The aim is to locate the pressure for which HgSiSb2 (R3m) has a lattice parameter c of 21.42 Å, accurate to 0.03 Å, and VASP 6.6.1 calculations at the PBE level serve this purpose. It should be kept in mind that the available settings are limited to 0, 1.5, 3 and 4.5 GPa.

At 1.5 GPa, the initial calculation yields 21.76 Å.

The result so far was too high, and since pressure usually shortens the lattice parameters, the next run used 3 GPa, which gave 21.57 Å.

A linear estimate based on the two latest runs gives roughly 4.2 GPa, and the calculation at the closest available setting, 4.5 GPa, returns 21.42 Å.

This value is within the tolerance of the target, so no further runs were needed, and the search was complete after three runs.